The question is which of 16 crystals with the cubic perovskite structure reaches a density of 6.31 g/cm³, to within 0.10 g/cm³. Each candidate is calculated in turn using PW91 in Quantum ESPRESSO 7.5. The mean atomic mass is already known for each candidate and is listed in the table below.

| candidate | mean atomic mass (u) |
|---|---|
| NaNbO3 | 33 |
| NaTaO3 | 50 |
| SrSnO3 | 51 |
| KBiO3 | 59 |
| BaTiO3 | 47 |
| PbTiO3 | 61 |
| CsBiO3 | 78 |
| GeSnO3 | 48 |
| LiTaO3 | 47 |
| RbBiO3 | 68 |
| NaMoO3 | 33 |
| CaHfO3 | 53 |
| TlBiO3 | 92 |
| SrTiO3 | 37 |
| CaSnO3 | 41 |
| KTaO3 | 54 |

Among crystals with the cubic perovskite structure, a higher mean atomic mass has mostly come with a higher density in earlier results. The search used this to decide which candidate to try.

RbBiO3 is calculated first, with a result of 7.05 g/cm³. Because this is too high, we move to a lower mean atomic mass and calculate KBiO3, whose mean atomic mass is 59 u. This gives 6.31 g/cm³. This crystal meets the target within the tolerance, which ended the search after two runs.